## Target surface energy of InAlN2 (P3m1) by varying the thickness of a film with (11-20) faces

At which thickness of a film with (11-20) faces does the surface energy of InAlN2 (P3m1) reach 1.728 J/m², within 0.009 J/m²? Calculations with PET-MAD-S 1.6+D3(BJ) in UPET answer this. Runs are available only at 5, 6.6, 8.3 and 9.9 Å.

Starting at 5 Å, we obtain 1.906 J/m².

Since the first run was already at an end of the range and came out too high, all remaining settings lie on one side. 6.6 Å is next and gives 1.769 J/m².

Still short of the target after the last step, we go further to 8.3 Å, which yields 1.759 J/m².

The last step went the right way but not far enough, so the next run is at 9.9 Å. It gives 1.726 J/m².

The target, 1.728 J/m², is met within tolerance, and the search ends.